At which biaxial strain in the (0001) plane does the strain normal to the plane of ZrWC2 (P-6m2) reach 0.39 %, within 0.07 %? I answer this with PBE calculations in CP2K 2026.2. The settings I can compute are limited to -2, -1, +1 and +2 %.

Run one, at +1 %: -0.31 %. Result so far: too low. It is known that a crystal that is stretched in a plane usually gets thinner across it, which points to -2 %. That run gives 0.71 %. Drawing a straight line through the last two results puts the target near -1.1 %. At -1 %, the nearest setting, I obtain 0.35 %. The value is close enough to 0.39 %, so I end the search after three runs.